Calculations with LDA in VASP 6.6.1 are used to find the pressure at which GaRu (CsCl type) attains a change in volume per atom of -1.2 %, to within 0.1 %. Calculations are available only at the settings 1.5, 3, 4.5 and 6 GPa.

A first calculation at 4.5 GPa yields -1.8 %.

This value is too low, and a single run does not show which direction to take, so a second run is made at 6 GPa. It gives -2.3 %.

By a linear estimate through the last two points, the target lies at about 2.7 GPa. The next run therefore uses 3 GPa and gives -1.2 %.

This satisfies the tolerance, which concludes the search.

All runs described above appear in the table below, in the order of their execution.

| pressure (GPa) | change in volume (%) |
|---|---|
| 4.5 | -1.8 |
| 6 | -2.3 |
| 3 | -1.2 |